**Which thickness of a hydrogen-capped film with (11-20) faces brings the ionisation energy of Si2GeSn (R3m) to a set value**

At which thickness of a hydrogen-capped film with (11-20) faces does Si2GeSn (R3m) have an ionisation energy of 4.8 eV, within 0.1 eV? To find out, we run PBE calculations in the unnamed code at several settings. Here the available settings are 4.1, 6.2, 8.3 and 10.3 Å, and results exist for no others.

A first calculation at 10.3 Å yields 4.5 eV. We started at one end of the available settings, and the value there is too low. Only the settings on the opposite side can help, so the next run uses 6.2 Å and yields 4.8 eV. Since this lies within the tolerance of the target value, we stop here, having made two runs in total.